**Tuning the band gap of NaTlO2 (R-3m) by pressure**

To establish the pressure at which the band gap of NaTlO2 (R-3m) equaled 2.580 eV to within 0.008 eV, a series of PBE0@PBE calculations was run in GPAW 26.7.0. The crystal structures had been relaxed with PBEsol before these calculations. Only the settings 0, 1.5, 3 and 4.5 GPa were available for the calculations.

The search began at 0 GPa, which gave 2.432 eV. Since the opening run at an outermost setting fell short of the target, the search continued on the one remaining side, with 3 GPa, which yielded 2.537 eV.

A linear estimate based on the last two runs gave about 4.2 GPa, and the next calculation was made at the nearest setting, 4.5 GPa. It gave 2.583 eV. With this value within the tolerance, the search ended.